The task is to find, among 12 crystals that contain tin, a crystal whose effective electron mass is 0.179 mₑ within 0.030 mₑ. I run mBJ in VASP 6.6.1 for one candidate after another. I took crystal structures that had already been relaxed with r2SCAN.

From earlier calculations I already know the band gap of every candidate:

| candidate | structure | band gap (eV) |
|---|---|---|
| Ba2Sn3PbO9 | P4/mmm | 2.724 |
| CaSnO3 | cubic perovskite | 3.353 |
| SiGe4SnN8 | Pm | 3.233 |
| BaSrZrSnO6 | I-4 | 5.176 |
| ZrSnPb2O6 | Fm-3m | 3.696 |
| MgSiGeSnN4 | Cm | 1.901 |
| GeSn3Se4 | Imma | 0.732 |
| SnSiO4 | Cc | 5.394 |
| BaTi2SnO6 | Amm2 | 1.968 |
| CaHf2SnO6 | Amm2 | 3.899 |
| ZrSnPb2O6 | Pm | 3.436 |
| Sn3N4 | P6_3/m | 1.308 |

I choose the candidates using a trend from earlier results: among crystals that contain tin, the effective electron mass is mostly larger where the band gap is larger.

I begin the search with MgSiGeSnN4 and obtain 0.712 mₑ. I need a lower value, so I go to a crystal with a smaller band gap. For GeSn3Se4, with 0.732 eV, I get 0.175 mₑ. That fits 0.179 mₑ within the tolerance, and the search ends after two runs.